Selecting among crystals that contain aluminium a crystal with a prescribed band gap

From 8 crystals that contain aluminium, a crystal is to be identified whose band gap is 3.59 eV, within 0.20 eV. The band gap is obtained one candidate at a time from r2SCAN+rVV10 calculations in VASP 6.6.1. Before these calculations, the structures were relaxed with PBEsol. The mean atomic mass is known for every candidate and is given in the following table.

\begin{tabular}{lr}
\hline
candidate & mean atomic mass (u) \\
\hline
TiAlW4 (Cmmm) & 135.03 \\
AlCd3Ni3As (Pmm2) & 76.90 \\
LuAl2GaO6 (Cm) & 39.47 \\
Ti4Al2CN (P-3m1) & 33.93 \\
MgAl4CdO8 (F-43m) & 26.62 \\
Al2GaN3 (P6\_3mc) & 27.62 \\
Al3Ni (R-3m) & 34.91 \\
AlIn2P3 (P3m1) & 58.26 \\
\hline
\end{tabular}

Among crystals that contain aluminium, the band gap has in earlier results mostly fallen as the mean atomic mass rises, and the search is guided accordingly.

1. For Al3Ni, the first candidate, the calculation gives 0.00 eV.
2. As the value falls short of the target, the next candidate should have a lower mean atomic mass. This is MgAl4CdO8, at 26.62 u, which gives 4.23 eV.
3. The last two results, joined by a straight line, point to a mean atomic mass of about 27.87 u. The nearest candidate left is Al2GaN3 (27.62 u), which gives 3.70 eV.

As this agrees with the target value of 3.59 eV within the tolerance, this crystal is the one sought.